**Determination of the pressure at which Zn2Cu4GeSnSe8 (C2) attains a specified lattice parameter b**

The lattice parameter b of Zn2Cu4GeSnSe8 (C2) is to be brought to 11.1142 Å, within 0.0040 Å, by adjusting the pressure. Each run is a PBEsol calculation in VASP 6.6.1. Runs can be performed only at 0, 0.5, 1 and 1.5 GPa.

Starting at 0 GPa, one obtains 11.1939 Å. The search has so far produced a value that is too high. Because pressure usually shortens the lattice parameters, it proceeds to 1 GPa, where the result is 11.1390 Å.

The straight line through the two most recent results meets the target at about 1.45 GPa. The nearest possible setting is 1.5 GPa, and it gives 11.1132 Å. This falls within the tolerance of the target, so the search ends.